Adjusting pressure to reach a chosen lattice parameter a in MgAu (CsCl type)

Goal for MgAu (CsCl type): find the pressure that gives a lattice parameter a of 3.15 Å, to within 0.01 Å. Runs are done in VASP at the PBEsol level. Runs can be done only at 0, 4, 8 and 12 GPa.

Run 1, at 8 GPa, yields 3.18 Å. Pressure usually shortens the lattice parameters. With the value too high, that points to 12 GPa as the next setting. Result: 3.15 Å. Target reached, and the search ends after two runs.